Here we search for the biaxial strain in the (10-10) plane that brings the minimum direct gap of Ga7As2P5 (R3m) to 0.707 eV, to within 0.030 eV. Each trial is a calculation with PBE in VASP 6.6.1. Only -1.5, 0, +1.5 and +3 % are available as settings for the runs, and any answer must be chosen from among them.

We begin with a first run at 0 %, which gives 0.994 eV.
This is too high, but from a single run we cannot yet tell which way to go, so we make a second run at −1.5 %. It gives 1.037 eV.
The direction of the last step was wrong, so we switch to the other side with a run at +3 %. This yields 0.432 eV.
The last two runs define a straight line that crosses the target at around +1.0 %. At +1.5 %, the closest setting to that, the result is 0.710 eV.
That result is close enough to the target, 0.707 eV, and the search ends after four runs.